The question is which of 10 crystals of space group P4mm that contain cobalt has a density of 7.907 g/cm³, within 0.030 g/cm³. The density is calculated with MEAM in LAMMPS 22 Jul 2025, one candidate at a time.

For every candidate, the mean atomic mass is already available. The list follows.

```
candidate	mean atomic mass (u)
Mn2FeCo	56
Fe2CoNi	57
Mn2Fe2CoNi	57
MnFeCo3Ni3	58
Fe4CoNi3	57
Ti5Co11	55
MnFeCoNi	57
MnFe2Co	56
FeCoNi2	58
Mn3Co3Ni4	58
```

Candidates are chosen with one trend in mind. In earlier results for crystals of space group P4mm that contain cobalt, those with a higher mean atomic mass mostly show a higher density.

The search starts with Mn3Co3Ni4. The result is 8.407 g/cm³. The last result is too high. A lower mean atomic mass should help, so Mn2FeCo (56 u) is calculated. It gives 7.899 g/cm³. This matches the target of 7.907 g/cm³ within the tolerance. The search ends with this crystal.